## Dependence of the volume per atom of MgCO3 (R-3c) on biaxial strain in the (0001) plane

To locate the biaxial strain in the (0001) plane that brings the volume per atom of MgCO3 (R-3c) to 9.60 Å³ (tolerance 0.02 Å³), we carried out a series of optB88-vdW calculations with SIESTA. Calculations are available only at the following settings: 0, +1, +2 and +3 %.

The first setting, 0 %, gives a value of 9.50 Å³.

It is known that stretching a crystal usually gives it more volume. As the value so far was too low, the search moved to +1 %, where the result was 9.61 Å³.

This lies within the tolerance of the target value, and the search therefore stops here.

Interpolation between the calculated points places the exact value of 9.60 Å³ near +0.91 %.